One by one, 11 crystals that contain tin can be calculated with MACE-MPA-0 in MACE 0.3.16. The question is which of them has a maximum zone-centre phonon frequency without LO shift of 237.7 cm⁻¹, within 20.0 cm⁻¹.

We already have the mean atomic mass of each crystal, as listed here.

| candidate | structure | mean atomic mass (u) |
|---|---|---|
| Ni6PtSn | P4/mmm | 83.2 |
| K2SnI6 | P4/mnc | 106.5 |
| YSn3 | Cu3Au type | 111.3 |
| SiGeSn2O8 | Cmm2 | 38.8 |
| SrAl2SnO6 | R32 | 35.6 |
| Ge2SnPb3C2 | Pmm2 | 113.7 |
| Ni3Au3Sn2 | Pm | 125.6 |
| TaInSn2O6 | P4/mmm | 62.9 |
| AlInSn2O6 | R3 | 47.5 |
| V4GeSnC4 | P3m1 | 44.3 |
| SnPb4Se2S3 | I4/mmm | 120.2 |

Among crystals that contain tin, a higher mean atomic mass has mostly gone with a lower maximum zone-centre phonon frequency without LO shift in earlier results, and the search uses this to pick candidates. First up is SiGeSn2O8, which gives 800.2 cm⁻¹. That is too high, so the next candidate should have a higher mean atomic mass: Ge2SnPb3C2, at 113.7 u. It gives 401.2 cm⁻¹. The result is too high. Aiming lower, we pick a candidate with a higher mean atomic mass, namely Ni3Au3Sn2 with 125.6 u, and obtain 195.1 cm⁻¹. A linear estimate from the last two results points to a mean atomic mass near 123.1 u. The closest remaining candidate is SnPb4Se2S3, with 120.2 u, and its result is 244.6 cm⁻¹. This crystal meets the target, and the search stops here.